### Maximum atomic spin moment of Fe5Co2Ni3 (P2/m) as a function of strain along [010] under uniaxial stress

Calculations with PBEsol in GPAW were used to find the strain along [010] under uniaxial stress giving Fe5Co2Ni3 (P2/m) a maximum atomic spin moment of 2.532 μB, within 0.006 μB. Only the settings -2, -1, 0, +1 and +2 % were available for the runs.

A first run at 0 % gave 2.497 μB. The value was too low. With only one run, the direction was unknown, so a second run followed at +1 %, giving 2.531 μB. The value lay within the tolerance, which ended the search.